The aim here is to find the strain along [0001] under uniaxial stress for which GaAlP2 (P3m1) has an elastic constant C33 of 186.1 GPa, to within 0.7 GPa. Calculations were carried out with Quantum ESPRESSO at the PBEsol level. Runs are available at -2, -1, 0, +1 and +2 % and at no other settings.

At 0 %, the calculated value is 180.5 GPa. As the result lies below the target and one point alone does not show which way to proceed, we tried +2 % next, obtaining 172.6 GPa. A straight line through the last two runs reaches the target at about -1.4 %. The nearest available setting is -1 %, which gives 183.5 GPa. The last two values, joined by a straight line, point to about -1.7 %. Since -2 % is the closest available setting, it was used next and gives 185.7 GPa. This meets the target within the tolerance, and the search is therefore complete.